### Finding the biaxial strain in the (111) plane that gives Mn3SnC (Pm-3m) a wanted maximum atomic spin moment

The task: find the biaxial strain in the (111) plane at which Mn3SnC (Pm-3m) has a maximum atomic spin moment of 1.11 μB, to within 0.01 μB. Each run is a PBEsol calculation in VASP. Keep in mind that runs can be done at -2.4, -1.2, 0, +1.2 and +2.4 % and nowhere in between.

At 0 %, the first result is 1.05 μB. This is below the target, but one point does not give a direction. A second run at +1.2 % gives 1.08 μB.

A straight line through the last two runs reaches the target at about +2.4 %. The nearest available setting is +2.4 %, which gives 1.11 μB. That is close enough to the target of 1.11 μB, and we are done after three runs.